# Adjustment of shear strain between [001] and [100] to reach a set minimum direct gap for Ta2O5 (Cmmm)

This search determined the shear strain between [001] and [100] at which the minimum direct gap of Ta2O5 (Cmmm) equalled 4.221 eV within 0.006 eV, using HSE06 in the unnamed plane-wave code. At no setting other than 0, +1.8, +3.6 and +5.4 % was a run possible.

The search began at 0 %, where the calculation gave 4.288 eV. The value from the first run was too high, and that run had already used a setting at the limit of the range. This left settings on one side only. The run with +1.8 % gave 4.265 eV.

The straight line through the two most recent results crossed the target near +5.2 %. At +5.4 %, the nearest available setting, the result was 4.162 eV. A straight line through the last two runs reached the target at about +3.3 %. The nearest available setting, +3.6 %, gave 4.218 eV. With this value inside the tolerance, the search was complete after four runs.